I wanted one of 11 crystals of space group R3m with a density of states at the Fermi level of 0.152 states/eV per atom, within 0.020 states/eV per atom. The candidates were calculated one by one with PBE in the unnamed code. These are the volume per atom values from earlier calculations, one per candidate:

| candidate | volume per atom (Å³) |
|---|---|
| InBSbAs | 21.8 |
| GePb2C | 26.2 |
| Al4GeC2 | 14.7 |
| Al4SiC2 | 14.1 |
| GaInSbAs | 30.1 |
| In2SbP | 31.3 |
| Si9C | 18.5 |
| MnFe2Co2NiPdPt | 13.0 |
| Al4SnC2 | 15.7 |
| Si9Pb | 22.1 |
| GaInAsN | 19.6 |

Among crystals of space group R3m, the earlier data show volume per atom and density of states at the Fermi level mostly moving in opposite directions: a larger volume per atom usually means a lower density of states at the Fermi level. The choice of candidates follows that.

1. The first calculation is for Al4GeC2. It gives 0.246 states/eV per atom.
2. Since the result is above the target, I picked a crystal with a larger volume per atom, Al4SnC2 with 15.7 Å³, and got 0.211 states/eV per atom.
3. That's too high, so next is a crystal with a larger volume per atom: Si9C, at 18.5 Å³. It gives 0.040 states/eV per atom.

After three runs, I have to report that the search came up empty. The results and the search rule both point to a volume per atom somewhere between 15.7 Å³ and 18.5 Å³, and there's no untried candidate in that interval. Al4SnC2's value of 0.211 states/eV per atom was the nearest we got.